The question here is at which strain along [110] under uniaxial stress the uniaxial stress of CsCdF3 (cubic perovskite) reaches -0.7 GPa, within 0.1 GPa. It is answered with PBEsol calculations in SIESTA. Calculations for this entry are available only at -2, -1, +1 and +2 %.

At -2 %, the starting point, the calculation yields -1.3 GPa.

Given that more stretching needs more tensile stress, a result that is too low calls for a move toward -1 %. The run there gives -0.6 GPa.

This result lies within the tolerance, and the search ends.

If one interpolates between the runs, the point where the value is exactly -0.7 GPa lies near -1.14 %.